## Finding the pressure that gives Pd (fcc) a chosen Fermi velocity

Here the pressure serves as the setting to be tuned. The goal is a Fermi velocity of 3.082 ×10⁵ m/s for Pd (fcc), within 0.008 ×10⁵ m/s, as calculated with WC in FLEUR. Each crystal structure had first been relaxed using PBEsol. Each calculation must use one of the settings 0, 2.5, 5 and 7.5 GPa. Settings outside this list are not available.

The first run, at 0 GPa, gives 2.973 ×10⁵ m/s. The first run was made at an extreme setting. Its result was too low. This left only the settings on one side as candidates. The next choice was 5 GPa, which gave 3.059 ×10⁵ m/s. Drawing a straight line through the last two points places the target near 6.3 GPa. At 7.5 GPa, the nearest setting, the result is 3.099 ×10⁵ m/s. The target of 3.082 ×10⁵ m/s lies between the results for 5 GPa and 7.5 GPa. These two settings are neighbours among those available. Neither result lies within the tolerance. The closer of the two is 7.5 GPa, with 3.099 ×10⁵ m/s. A straight line between the two results reaches the target at about 6.4 GPa.